The aim of this part was to find the pressure at which the volume per atom of CsInSO (Pmm2) reached 25.232 Å³, within 0.100 Å³. To answer this, calculations were run with PBE in Quantum ESPRESSO. Calculations could be done only for the settings 0, 1.5, 3 and 4.5 GPa, and no values between or beyond these were available.

I started at 0 GPa, which gave 27.854 Å³. At this point the value was too high. From physics, pressure lowers the volume per atom. Following this, 3 GPa was run next and gave 26.004 Å³. From a straight line through the two most recent runs, the target lay at about 4.3 GPa. The next run was made at 4.5 GPa, the nearest available setting, and gave 25.275 Å³. This was within the tolerance of the target, so the search ended.

All the runs described above are listed in the table below, in the order in which they were carried out.

```
pressure (GPa)  volume per atom (Å³)
0                             27.854
3                             26.004
4.5                           25.275
```